Calculations with HSE06@PBE (GPAW) were run on one candidate after the other to find which of 13 crystals that contain silver has a minimum direct gap of 2.829 eV, with a tolerance of 0.090 eV. Structural relaxation had been carried out separately with PBEsol, prior to the calculations reported here. For each candidate, the known mean atomic mass is given in the following table.

```
candidate,structure,mean atomic mass (u)
LiAgF4,P2_1/c,31.80
NaAgCl2,P4/mmm,50.44
GaInAg2S4,I-4,66.07
NaAgBrCl,R3m,61.55
KAgF4,I4/mcm,37.16
Zn2InAgTe4,I-42m,107.98
CsAg2PS4,I-42m,63.48
Cs5AgTe3,P-62m,128.36
Na2InAgF6,Fm-3m,38.27
TaNbAg2O6,Fm-3m,58.56
Li3Ag3BrCl5,P3m1,50.13
LiAgH2O2,Pma2,24.80
SrAg4Se2I2,P4/mmm,103.43
```

For crystals that contain silver, earlier results indicate that the minimum direct gap is mostly smaller where the mean atomic mass is higher. This relation was used to choose candidates. First in line is Zn2InAgTe4, yielding 1.415 eV. Since the value falls short, a candidate with a lower mean atomic mass comes next. That is CsAg2PS4 (63.48 u), which gives 2.845 eV. The search thus ends with this crystal, which meets the target within the tolerance.